The task: among 10 crystals that contain calcium, find one with a minimum direct gap of 4.7 eV, within 0.3 eV. Each candidate takes a PBE0@PBE calculation in GPAW, run one after another. The structures used here come from an earlier relaxation with PBEsol, a different method. This table lists the known mean atomic mass of each candidate.

| candidate | structure | mean atomic mass (u) |
|---|---|---|
| CsCaF3 | cubic perovskite | 46 |
| CaLiAlF6 | P312 | 21 |
| BaCa2Sn3O9 | P4/mmm | 48 |
| Ca3AsBr3 | Pm-3m | 62 |
| Sr2CaWO6 | P2_1/c | 50 |
| Ca3SbN | Pm-3m | 51 |
| CaCl2 | Pnnm | 37 |
| CaSe | rock salt | 60 |
| Ca3AsI3 | Pm-3m | 82 |
| SrCaHf2O6 | Pmm2 | 58 |

Among crystals that contain calcium, a higher mean atomic mass mostly goes with a smaller minimum direct gap, according to earlier results. This helps us choose.

The calculation for CsCaF3, the first candidate, gives 10.2 eV. To come down, we choose Ca3AsBr3, whose mean atomic mass is higher, at 62 u. Its result is 3.3 eV. Too low. We pick a crystal with a lower mean atomic mass, Ca3SbN (51 u), and get 2.0 eV. The result for Ca3SbN moved away from the target, against the rule of thumb, so mean atomic mass is not all that counts. We continue the search. Since the value is too low, the next candidate has a lower mean atomic mass: BaCa2Sn3O9 with 48 u, giving 4.7 eV. So this is the crystal we wanted, found after four runs.